## Screening crystals of space group Imm2 that contain oxygen for a target density of states near the Fermi level

The task is to find, among 10 crystals of space group Imm2 that contain oxygen, a crystal with a density of states near the Fermi level of 0.75 states/eV per atom, within 0.01 states/eV per atom. Candidates are calculated one at a time with r2SCAN in GPAW 26.7.0. The candidates and their known mean atomic mass are as follows.

```
candidate,mean atomic mass (u)
KRu2BiO6,54.6
ZrNbSnPbO6,60.6
HfTaSnO6,63.8
Mg2Cu3O5,31.9
HfTaGeO6,58.7
SrCaTa2O6,58.6
BaSrRu2O6,52.3
SrCaRu2O6,42.6
Sr2RuS2O2,53.2
KLaRu2O6,47.6
```

The choice of candidates follows a trend seen in earlier results for crystals of space group Imm2 that contain oxygen, where a higher mean atomic mass mostly goes with a lower density of states near the Fermi level.

First, Sr2RuS2O2 is calculated. Its density of states near the Fermi level is 0.42 states/eV per atom.

The value lies below the target, so Mg2Cu3O5, whose mean atomic mass is lower at 31.9 u, is calculated next. It gives 0.75 states/eV per atom.

At 0.75 states/eV per atom, the result for Mg2Cu3O5 meets the target. In total, two runs were made.